The task is to find the biaxial strain in the (0001) plane at which the mean nearest-neighbour distance of LiNO3 (R-3c) reaches 1.4372 Å, within 0.0006 Å. Calculations with PBEsol in ABINIT answer it. The search is limited to 0, +0.8, +1.6 and +2.4 %. Runs cannot be made at any other setting.

First run: at 0 %, the value is 1.4321 Å. So far the result is too low. Since stretching a crystal usually moves its atoms apart, the search moves to +0.8 %. That run gives 1.4353 Å. The last two runs define a straight line. It meets the target near +1.27 %. The run is made at +1.6 %, the nearest setting, and gives 1.4385 Å. +0.8 % and +1.6 % are neighbouring settings. The target of 1.4372 Å lies between their results. Neither result is within the tolerance. The closest is +1.6 %, at 1.4385 Å. A straight line between the two results reaches the target at about +1.28 %.